We next determine the biaxial strain in the (0001) plane that gives YSc2N3 (P-3m1) a volume per atom of 12.704 Å³, within 0.010 Å³, through a series of SevenNet-l3i5 calculations in SevenNet. Runs are available at -0.5, 0, +0.5 and +1 % and at no other settings.

Beginning at 0 %, we find 12.608 Å³.
The value so far is too low. Since stretching a crystal usually gives it more volume, the next run moved to +1 %, which gave 12.794 Å³.
A straight line through the last two runs reaches the target at about +0.52 %. The nearest available setting is +0.5 %, which gives 12.701 Å³.
That result lies within the tolerance, and no further runs were needed. The search took three runs in total.